Which of 11 crystals that contain silver comes to an elastic constant C12 of 29.1 GPa, within 3.0 GPa, is found by calculating the candidates one after another with PET-OMat-S in UPET. The table below gives the formation energy for each candidate, taken from earlier calculations.

```
candidate           formation energy (eV/atom)
MgScTlAg (F-43m)                         -0.25
AgAuPdSn (P3m1)                           0.03
Fe3Ag (Cu3Au type)                        0.32
Ag2AuSn (P-6m2)                           0.04
Ca2AgAuSb4 (P-4m2)                       -0.51
Ag3Au3Sb2 (P-6m2)                         0.01
La3ScAg4 (Im-3m)                         -0.22
Al3CoAg (P3m1)                           -0.28
Co5Ag6Au (P3m1)                           0.25
CoAg (WC type)                            0.44
NiAg (P-3m1)                              0.22
```

Among crystals that contain silver, a higher formation energy has mostly gone together with a higher elastic constant C12 in earlier results, and the search makes use of this. We start with Al3CoAg. Its elastic constant C12 is 76.2 GPa. The last result lies above the target, which calls for a lower formation energy. The candidate Ca2AgAuSb4, at -0.51 eV/atom, yields 29.8 GPa. This is close enough to the target of 29.1 GPa, so this crystal is the one the search was looking for, found after two runs.